### Matching a wanted maximum zone-centre phonon frequency without LO shift within a set of crystals of space group P-6m2

Using SevenNet with SevenNet-0, we calculate the maximum zone-centre phonon frequency without LO shift of 9 crystals of space group P-6m2 one at a time, until one reaches 616.16 cm⁻¹ within 20.00 cm⁻¹.

From earlier calculations, the volume per atom of each candidate is already known. The values are listed below.

```
candidate,volume per atom (Å³)
NiCu2Te3,24.8
Zr4ZnGeC2,17.1
TaVCN,11.6
ZrNb3N4,11.2
Pd8SiPb3,17.7
AlW2N3,9.9
InCu2Sb,19.3
Al5CuIr,15.1
Cu5Pt3,14.2
```

The choice is guided by what earlier results show for crystals of space group P-6m2. Within this group, a larger volume per atom mostly comes with a lower maximum zone-centre phonon frequency without LO shift. We start the search with AlW2N3 and obtain 651.47 cm⁻¹. This is too high, so we turn to a crystal with a larger volume per atom: TaVCN, whose volume per atom is 11.6 Å³. It gives 477.68 cm⁻¹. From a linear estimate based on the last two runs, the target should lie at a volume per atom near 10.2 Å³. The closest candidate left is ZrNb3N4, with 11.2 Å³. Its result is 594.56 cm⁻¹. At this point the search has found no crystal that fits. The wanted volume per atom should lie between 9.9 Å³ and 11.2 Å³, as the results and the guiding rule indicate, and no candidate left to try lies in that range. Across three runs, the closest value was 594.56 cm⁻¹, for ZrNb3N4.